We seek, among 12 crystals of space group Cmm2 that contain oxygen, a crystal with a bulk modulus of 229 GPa. A deviation of 4 GPa is accepted. Each candidate is calculated separately with SevenNet-0+D3(BJ), using SevenNet.

The table below gives the mean nearest-neighbour distance of each candidate, taken from earlier calculations.

```
candidate,mean nearest-neighbour distance (Å)
SiSnPb2O8,1.939
ZrSi2GeO8,1.831
Ti2SiSnO8,1.878
Ba3Ti2SnO9,2.124
Si2GeSnO8,1.824
HfSi2GeO8,1.830
Zr2SnPbO8,2.106
Hf2SiSnO8,1.924
ZrSn2PbO8,2.097
Hf2GeSnO8,1.989
Zr2SiSnO8,1.932
Ba3HfTi2O9,2.125
```

Among crystals of space group Cmm2 that contain oxygen, a larger mean nearest-neighbour distance mostly goes with a lower bulk modulus. We use this to guide the search.

The starting candidate is Ba3Ti2SnO9. The value obtained is 130 GPa. The result lies below the target. We therefore turn to a crystal with a smaller mean nearest-neighbour distance: ZrSi2GeO8, at 1.831 Å. Its value is 233 GPa. With this result the target is met. The search ends here.